Calculations with SCAN (VASP) were run on one candidate after the other to find which of 15 crystals of space group R-3 has a band gap of 1.909 eV, with a tolerance of 0.200 eV. The geometries used here come from an earlier relaxation with r2SCAN.

The mean atomic mass is already known for every candidate and is listed below.

| candidate | mean atomic mass (u) |
|---|---|
| LaScB2Se6 | 67.93 |
| LiAsF6 | 24.48 |
| CdSnO3 | 55.82 |
| PdPt3Se8 | 110.29 |
| LaScB2S6 | 39.78 |
| Al6MoO12 | 23.68 |
| AgNbO3 | 49.75 |
| Ba2LaRuO6 | 61.06 |
| La3Rh2 | 124.51 |
| LaScB2Te6 | 97.11 |
| ScInO3 | 41.55 |
| TlMo6Te8 | 120.06 |
| La3Ni2 | 106.82 |
| La3Pt2 | 161.38 |
| LuScB2O6 | 33.75 |

Since, for crystals of space group R-3, a higher mean atomic mass has mostly been found together with a smaller band gap, this trend served as a guide for the choice.

First in line is LaScB2Te6, yielding 1.084 eV.

Below target. Next is LaScB2Se6, chosen for its lower mean atomic mass (67.93 u), with the result 1.832 eV.

This matches 1.909 eV within the tolerance, and the search ends with this crystal.